Calculations with PBEsol in FLEUR were used to determine the shear strain between [11-20] and [1-100] at which SiC (wurtzite) attains a band gap of 1.629 eV, within 0.020 eV. Each structure had been relaxed with r2SCAN before the present calculations. Within this study, runs can be made at 0, +2.25, +4.5 and +6.75 % and at no other setting.

We started at 0 %, which gives 2.122 eV. +4.5 % was tried next, because the first run, made at the end of the range of settings, gave a value that was too high and left candidates on one side only. It gave 1.918 eV. Because the previous step did not go far enough, the next run was at +6.75 %. It gives 1.637 eV. This lies within the tolerance, and the search for 1.629 eV ended after three runs.